The aim of this search is to identify, among 9 crystals of space group Cm, one whose volume per atom equals 20.930 Å³ to within 0.600 Å³. Each candidate was calculated individually with VASP 6.6.1 at the SCAN level.

For all candidates, the mean atomic mass is available beforehand, as listed below.

```
candidate   mean atomic mass (u)
GaIn5As3P3                 80.13
AlIn3SbP3                  73.27
Si9Ge                      32.54
Ge2Sn3                    100.28
AlInO3                     37.96
ScAl3N4                    22.74
SiGe                       50.36
GaAl3N4                    25.84
KPTeH2O3                   30.96
```

Earlier results for crystals of space group Cm show that those with a higher mean atomic mass mostly have a larger volume per atom, and this trend was used to guide the choice of candidates.

1. The first candidate is AlInO3, for which the volume per atom comes out at 11.028 Å³.
2. The result is under the target, so we moved to AlIn3SbP3, a crystal with a higher mean atomic mass (73.27 u). Its value is 26.235 Å³.
3. As the result exceeds the target, we turned to SiGe, whose mean atomic mass is lower (50.36 u). The calculated value is 21.322 Å³.

This crystal meets the requirement, and no further candidates were examined.